Using VASP 6.6.1 with PBE, we locate the share of Cr replaced by Al at which Cr2CdS4 (spinel) reaches a net spin moment per atom of 0.228 μB to within 0.030 μB. The available settings are limited to 0, 25, 50 and 75 %.

At 25 %, the first calculation yields 0.643 μB. Since one run alone does not reveal the direction and the value is too high, we try 75 % next and obtain 0.214 μB. The result meets the target of 0.228 μB within the tolerance, so the search stops after two runs.